### Finding the biaxial strain in the (001) plane that gives KLaZr2O6 (Pmma) a chosen density

Suppose we need the density of KLaZr2O6 (Pmma) to be 5.350 g/cm³, within 0.009 g/cm³. We find the biaxial strain in the (001) plane that achieves this by calculating with CHGNet 0.3.0 in the chgnet package at one setting after another. Runs were not possible at arbitrary settings. We could use -1.5, -0.75, 0, +0.75 and +1.5 % and no others.

We begin at -0.75 % and obtain 5.302 g/cm³.

The result so far is too low. Since stretching a crystal usually lowers its density, the next setting should lie on the side that corrects this, so we ran -1.5 %, which gave 5.350 g/cm³. That is close enough to the target of 5.350 g/cm³, and no further runs were needed. In total the search took two runs.